This search looks for the pressure that gives P (Pm-3m) a mean nearest-neighbour distance of 2.38 Å, within 0.01 Å. All runs use LDA in Quantum ESPRESSO. The available settings are 0, 2.5, 5 and 10 GPa. No others can be run.

Run 1, at 0 GPa: 2.41 Å.

The result is too high. From physics, pressure usually brings the atoms closer together. That points to 5 GPa as the next setting. 5 GPa gives 2.38 Å. This lies within the tolerance. The search ends.